**Finding the biaxial strain in the (0001) plane that gives ScGeSnSbSe5 (P3m1) a target band gap**

At what biaxial strain in the (0001) plane does ScGeSnSbSe5 (P3m1) reach a band gap of 0.256 eV, to within 0.020 eV? To find out, we run rVV10 calculations in the unnamed code at several settings. The settings available for a run are -2, -1, 0, +1 and +2 %, and nothing in between.

To begin, we calculate at 0 %. The result is 0.509 eV.
That is too high, and one run does not tell us which way to go, so we try -1 % next. It gives 0.393 eV.
A linear estimate from the last two runs suggests -2.2 %. The nearest setting on offer is -2 %, and it gives 0.253 eV.
That meets the target: at -2 %, the value is 0.253 eV. The search took three runs.